Question: at which strain along [0001] under uniaxial stress does the band gap of ZnSiS3 (R3c) reach 0.28 eV, within 0.01 eV? Calculations with PBE in GPAW 26.7.0 answer it. Runs are available only at -1, 0, +1 and +2 %.

At 0 %, the first run gives 0.36 eV. Too high. A second run at +2 % shows which way to go. It gives 0.21 eV.

By a straight line through the last two results, the target lies near +1.1 %. So the next run is at +1 %. It gives 0.29 eV. This is within the tolerance. The search ends.

The runs above are collected in the following table, oldest first.

```
strain (%)  band gap (eV)
0                    0.36
2                    0.21
1                    0.29
```